Strain along [0001] under uniaxial stress and the mean nearest-neighbour distance of Si2GeSn (P3m1)

Calculations with GFN1-xTB in tblite were run to find the strain along [0001] under uniaxial stress that brings the mean nearest-neighbour distance of Si2GeSn (P3m1) to 2.499 Å, within 0.001 Å. Calculations can only be run at 0, +0.5, +1 and +1.5 %.

At 0 %, the first run gives 2.493 Å.

Because stretching a crystal usually moves its atoms apart, a value that is too low calls for a move toward +1 %. The run there gives 2.500 Å.

Since the result falls within the tolerance of the target, the search ends.